Which of the crystals that contain aluminium has the wanted minimum direct gap?

We look for a minimum direct gap of 3.3 eV, to within 0.2 eV, among 10 crystals that contain aluminium, calculating the candidates one by one with PBE0@PBE in GPAW 26.7.0. The crystal structures had been relaxed with PBE before these calculations.

For every candidate we already know the mean atomic mass, given in the following table.

| candidate | structure | mean atomic mass (u) |
|---|---|---|
| AlGaSbP | I2_12_12_1 | 62 |
| Al4GaAs2P3 | Imm2 | 42 |
| CaHfAl2O6 | R32 | 37 |
| Al2GaInCd2O8 | Pm | 42 |
| AlGa2InO6 | R3 | 38 |
| Al3GaO6 | R-3 | 25 |
| YAl2InN4 | P3m1 | 39 |
| AlGa2Sb3 | Imm2 | 89 |
| AlHO2 | Pmn2_1 | 15 |
| AlGaSnO5 | P2/m | 37 |

For crystals that contain aluminium, earlier results suggest that the minimum direct gap is mostly smaller where the mean atomic mass is higher. We let this guide the search.

The first candidate is AlGaSbP, and its minimum direct gap comes out as 1.6 eV. That is too low, so next comes a crystal with a lower mean atomic mass: Al4GaAs2P3, whose mean atomic mass is 42 u. It gives 2.8 eV. The value is too low. AlGa2InO6 has a lower mean atomic mass, namely 38 u, so it comes next, giving 4.9 eV. That is too high, so next comes a crystal with a higher mean atomic mass: YAl2InN4, whose mean atomic mass is 39 u. It gives 3.1 eV. Its value matches the target of 3.3 eV within the tolerance, so this is the crystal the search was meant to find.